## A target minimum direct gap among films that contain arsenic

Search among 13 films that contain arsenic for one with a minimum direct gap of 2.00 eV, with a tolerance of 0.06 eV. The minimum direct gap of each candidate is calculated in turn, with PBE in the unnamed code. Mean nearest-neighbour distances for each candidate, from earlier calculations:

```
candidate             crystal structure                     film  mean nearest-neighbour distance (Å)
Ga3As2P(100)                       Imm2                    8.0 Å                               2.3988
Al2Ga2AsP3(010)                      Cm                    3.9 Å                               2.3228
Al2Ga3AsP4(11-20)                   R3m                    5.9 Å                               2.3714
Ga5InAs3P3(10-10)                  P31m                   18.1 Å                               2.4172
AlGa2In2As5(11-20)                  R3m                    8.4 Å                               2.5219
Al5Ga5In5Sb6As9(010)                  –  10 Å, Sb at the surface                               2.5389
AlIn4Sb3As2(11-20)                  R3m                    9.0 Å                               2.6930
CdAs(001)                          Pbca                   12.3 Å                               2.5668
Al2Ga2InAs2P3(010)                   Cm                    4.0 Å                               2.3598
AlAs(10-10)                    wurtzite                   10.4 Å                               2.4400
In4SbAs3(11-20)                    P3m1                    6.7 Å                               2.6859
In6Sb3AsP2(10-10)                  P31m                   13.4 Å                               2.6550
BAs(110)                    zinc blende                   15.3 Å                               2.0598
```

Guiding the choice: in earlier results for films that contain arsenic, those with a larger mean nearest-neighbour distance mostly had a smaller minimum direct gap.

A first calculation on Al2Ga2AsP3(010) returns 2.09 eV. With the value too high, Al2Ga2InAs2P3(010) comes next for its larger mean nearest-neighbour distance of 2.3598 Å, and it gives 1.98 eV. Found it. This crystal meets the tolerance after two runs.